**Finding the strain along [010] under uniaxial stress that gives ScAlGaInO6 (Cm) the volume per atom we want**

So, for ScAlGaInO6 (Cm): which strain along [010] under uniaxial stress brings its volume per atom to 11.191 Å³, to within 0.010 Å³? We'll work it out with PBEsol, using Quantum ESPRESSO 7.5. Keep in mind that the choices are -1.5, 0, +1.5 and +3 %. We can't do a run at any other setting.

First try: 0 %, which gives 11.286 Å³. The value so far is too high, and we know that stretching a crystal usually gives it more volume. That points us to -1.5 %, which gives 11.192 Å³. So we're within the tolerance, and that ends the search.